This entry tracks a search over biaxial strain in the (0001) plane for Zn2SeS (P3m1). The target is a mean nearest-neighbour distance of 2.360 Å within 0.001 Å, and each run uses PBEsol in VASP. Of all possible settings, only 0, +1, +2 and +3 % can be used in a run.

First run at +3 %: 2.377 Å.

Current result is too high, and stretching a crystal usually moves its atoms apart. That points to +1 %, which comes out at 2.360 Å.

Close enough to 2.360 Å. Done after two runs.